## Crystals that contain titanium selected by their shear modulus

One by one, 12 crystals that contain titanium are calculated with PET-OMat-S in UPET 0.3.1, with the goal of finding a shear modulus of 36.24 GPa within 5.00 GPa. Earlier calculations give the formation energy of each candidate, as listed in the following table.

| candidate | structure | formation energy (eV/atom) |
|---|---|---|
| Ti3V2C2N3 | R3m | −1.20 |
| Ti3Fe6Sn2C | P-3m1 | 0.03 |
| TiCoCuAg | P4mm | −0.05 |
| Ti2TaC2N | I4mm | −1.12 |
| TiAl5Cu | P4/mmm | −0.23 |
| La4TiAs4C | P-6m2 | −0.72 |
| TiTaCo2Si2 | P2_1/m | −0.76 |
| TiNbSi | P-62m | −0.69 |
| Ti4Co3IrSb4 | P-43m | −0.68 |
| TiTaAl2Co4 | P4/mmm | −0.46 |
| MgTiPt2 | P4/mmm | −0.89 |
| TiV3Al2C2 | P3m1 | −0.59 |

Among crystals that contain titanium, a higher formation energy has mostly gone together with a lower shear modulus in earlier results, and the search makes use of this.

The first candidate is Ti2TaC2N, and its shear modulus comes out as 175.04 GPa. Being above the target, this result leads us to TiCoCuAg, which has a higher formation energy of −0.05 eV/atom. The calculation returns 35.61 GPa. That crystal meets the target within the tolerance, so the search concludes here, having taken two runs.